Finding the biaxial strain in the (0001) plane that gives ZnSiN2 (R3m) a chosen strain normal to the plane

We ask at which biaxial strain in the (0001) plane the strain normal to the plane of ZnSiN2 (R3m) reaches -0.729 %, within 0.070 %, and answer with r2SCAN+D4 calculations in VASP 6.6.1. The answer has to come from a fixed set of settings, because runs are possible only at -1.5, -0.75, +0.75 and +1.5 %.

A first calculation at -0.75 % gives 0.364 %. The last value is too high, and a crystal that is stretched in a plane usually gets thinner across it. So we step to +0.75 %, where the calculation returns -0.339 %. If we draw a straight line through the last two results, it hits the target near +1.58 %. At +1.5 %, the nearest setting, we obtain -0.685 %. This is within the tolerance, so the search stops here.

Here are all the runs from this section, in the order we carried them out.

```json
[
  {"strain (%)": -0.75, "normal strain (%)": 0.364},
  {"strain (%)": 0.75, "normal strain (%)": -0.339},
  {"strain (%)": 1.5, "normal strain (%)": -0.685}
]
```